For CsReO4 (I4_1/amd), the pressure was sought at which the calculated lattice parameter a equals 5.532 Å within 0.020 Å. All runs used PBEsol in SIESTA 5.4.2. At 0, 2, 4, 6 and 8 GPa, and at no other setting, runs could be performed.

The search begins at 0 GPa, where the result is 5.809 Å. It is known that pressure usually shortens the lattice parameters. With the current value too high, 4 GPa is chosen next and yields 5.537 Å. The result meets the target of 5.532 Å within the tolerance, which ends the search.